Tuning the maximum zone-centre phonon frequency without LO shift of Si (C2/m) by strain along [100] under uniaxial stress

Target: a maximum zone-centre phonon frequency without LO shift of 610.5 cm⁻¹ for Si (C2/m), within 0.7 cm⁻¹. Setting varied: strain along [100] under uniaxial stress. Method: Tersoff in LAMMPS. Values are available at 0, +1.2, +2.4 and +3.6 %. Other settings have no entries.

We start at +2.4 %. This gives 608.9 cm⁻¹. The result is below the target. A second run at +1.2 % shows the direction. It gives 612.4 cm⁻¹. No setting meets the target. +1.2 % and +2.4 % are neighbours, and the target of 610.5 cm⁻¹ lies between their results. Neither result is within the tolerance. The closest is +2.4 %, with 608.9 cm⁻¹. A straight line between the two results reaches 610.5 cm⁻¹ at about +1.9 %.